This search looks for the biaxial strain in the (001) plane that gives Ga2TeS2 (I4_1md) a volume per atom of 26.410 Å³, within 0.070 Å³. All runs use PBEsol in VASP 6.6.1. Runs can only be done at the following settings: 0, +1.2, +2.4 and +3.6 %.

Starting at 0 %, we get 25.105 Å³. The value so far is too low. Since stretching a crystal usually gives it more volume, the next setting to try is +1.2 %, and it gives 25.561 Å³. A linear estimate based on the last two runs lands at about +3.4 %. The run at the nearest setting, +3.6 %, gives 26.447 Å³. With that, the result is inside the tolerance and no further runs are needed.

The table below collects every run from this page, in the order they were made.

```
strain (%)  volume per atom (Å³)
0                         25.105
1.2                       25.561
3.6                       26.447
```